**A search over films that contain yttrium for a target ionisation energy**

The search runs over 12 films that contain yttrium. The target ionisation energy is 4.602 eV, within 0.060 eV. One candidate at a time gets a PBE calculation in CP2K. One point on the geometry. The structures come from an earlier relaxation with PBEsol. We start from what earlier calculations give us. That is the band gap of every candidate, listed below.

| candidate | crystal structure | film | band gap (eV) |
|---|---|---|---|
| KY2AgO4(010) | C2/m | 6.8 Å | 2.61 |
| LaYV2O8(100) | I-4m2 | 7.3 Å | 3.12 |
| YAlN2(11-20) | P3m1 | 8.6 Å | 1.90 |
| Y4TeSeC2(11-20) | – | 7 Å, Te at the surface | 0.70 |
| YScN2(110) | P4/mmm | 4.7 Å | 0.34 |
| YSc4InN6(110) | – | 9 Å, In at the surface | 0.46 |
| Y3AlN4(11-20) | R-3m | 5.0 Å | 0.26 |
| Y4SeC2S(11-20) | – | 7 Å, S at the surface | 0.79 |
| Y2Sc3N5(010) | Immm | 7.0 Å | 0.18 |
| Y2Si3N4O3(100) | P-42_1m | 11.4 Å | 1.64 |
| LiYO2(010) | P2_1/c | 6.1 Å | 2.90 |
| YSc2In2N5(010) | Immm | 9.3 Å | 0.94 |

Earlier results give us a hint for films that contain yttrium. Those with a larger band gap mostly have a higher ionisation energy as well. We let this guide the choice.

We calculate YScN2(110) first and get 2.732 eV.

The result is too low, so the next band gap should be larger. YAlN2(11-20) has 1.90 eV. It gives 3.808 eV.

Fit a line through the two latest results. It suggests a band gap of roughly 3.05 eV. Among the rest, LaYV2O8(100) is closest with 3.12 eV. That gives 7.148 eV.

The value is above the target. Next comes a crystal with a smaller band gap: KY2AgO4(010), at 2.61 eV. Its result is 4.007 eV.

A linear estimate from the last two points says the band gap should be about 2.71 eV. The closest remaining candidate is LiYO2(010), with 2.90 eV. Its result is 4.607 eV.

This meets 4.602 eV within the tolerance. So the search has found its crystal.